At which biaxial strain in the (0001) plane does the minimum direct gap of SiC (wurtzite) reach 4.00 eV, to within 0.01 eV? Calculations with PBE in SIESTA can answer that. The calculations can only be run at a fixed set of settings: -0.75, 0, +0.75 and +1.5 %.

At 0 %, the starting point, the result is 3.90 eV. The value is below the target. With a single point the direction is unclear, so the next run is at -0.75 %, giving 4.00 eV. Close enough: the search is complete.